This page tracks a search: what biaxial strain in the (110) plane brings the volume per atom of MgO (rock salt) to 9.526 Å³, to within 0.020 Å³? The calculations use rigid-ion Morse in LAMMPS 22 Jul 2025. Only 0, +1.2, +2.4 and +3.6 % are available as settings for the runs.

At +1.2 %, the first calculation yields 9.687 Å³. The current value is too high. Physics tells us that stretching a crystal usually gives it more volume. On that basis we pick 0 % next and get 9.530 Å³. That is close enough to the target of 9.526 Å³, and the search ends.